The aim was to find the share of Ni replaced by Pt that brings the mean nearest-neighbour distance of AlNi3 (Cu3Au type) to 2.7748 Å, within a tolerance of 0.0100 Å, on the basis of PET-OMat-S calculations carried out in UPET. Runs can be carried out only at 0, 16.7, 50, 83.3 and 100 %, with no intermediate settings.

We began at 83.3 %, which yields 2.7220 Å. The result lies below the target. Because the direction of change is not yet known, a second run at 50 % was performed, which gives 2.6242 Å. The direction proved wrong, so we continued at 100 %, on the opposite side, where the result is 2.7704 Å. Since this is within the tolerance, the search is complete after three runs.